### Picking a crystal from crystals that contain cadmium to match a set band gap

Question: which of these 9 crystals that contain cadmium reaches a band gap of 1.022 eV, within 0.040 eV? I answer it by calculating candidates one by one with PBEsol+D3(BJ) in VASP. All structures were first relaxed with r2SCAN, and I used them as they were.

I use the known mean atomic mass of the candidates, given in the following table.

```json
[
  {"candidate": "CdSnAs2 (I-42d)", "mean atomic mass (u)": 95.2},
  {"candidate": "CaCd2P2 (P-3m1)", "mean atomic mass (u)": 65.4},
  {"candidate": "GaInCdO4 (R3m)", "mean atomic mass (u)": 51.6},
  {"candidate": "CdCu2SnS4 (I-42m)", "mean atomic mass (u)": 60.8},
  {"candidate": "MgZnCdO3 (Cm)", "mean atomic mass (u)": 41.7},
  {"candidate": "Cd4TeSeS2 (Amm2)", "mean atomic mass (u)": 90.0},
  {"candidate": "CdCu2SiO4 (Pmn2_1)", "mean atomic mass (u)": 41.4},
  {"candidate": "MgCdO2 (Pmmn)", "mean atomic mass (u)": 42.2},
  {"candidate": "CaMgCdO3 (C2/m)", "mean atomic mass (u)": 37.5}
]
```

Among crystals that contain cadmium, a higher mean atomic mass has mostly gone with a smaller band gap in earlier results, and this guides my choice.

I begin with CaCd2P2 and get a band gap of 0.772 eV.

To bring the value up I need a lower mean atomic mass, so I calculate CdCu2SnS4 (60.8 u) and find 0.000 eV.

This is against the rule of thumb: CdCu2SnS4 lies further from the target. Other factors besides the mean atomic mass matter, so I keep searching. To bring the value up I need a lower mean atomic mass, so I calculate CaMgCdO3 (37.5 u) and find 1.662 eV.

I draw a straight line through the last two results. It meets the target at a mean atomic mass near 46.5 u, so I take MgCdO2, with 42.2 u, and get 1.034 eV.

The result is within the tolerance, so this is the crystal I wanted.